Using VASP 6.6.1 with r2SCAN, we looked for the biaxial strain in its plane at which BiIO (single layer) attains an ionisation energy of 6.74 eV, accepting results within 0.01 eV. Runs are available at 0, +0.75, +1.5 and +2.25 % and at no other settings.

At 0 %, the starting point, the result is 6.60 eV. Because the first run was already at a limit of the range and came out too low, the remaining choices all fall on one side. +0.75 % was next in line and produced 6.66 eV. From a straight line through the last pair of results, the target should be reached near +1.75 %. The nearest setting available to us is +1.5 %, and it yields 6.71 eV. A straight line through the last two runs reaches the target at about +1.95 %. The nearest available setting is +2.25 %, which gives 6.76 eV. We could not find a setting within the tolerance of the target. The neighbouring settings +1.5 % and +2.25 % give results on either side of 6.74 eV, and +2.25 % is the closer one at 6.76 eV. A linear estimate between them reaches the target near +1.95 %.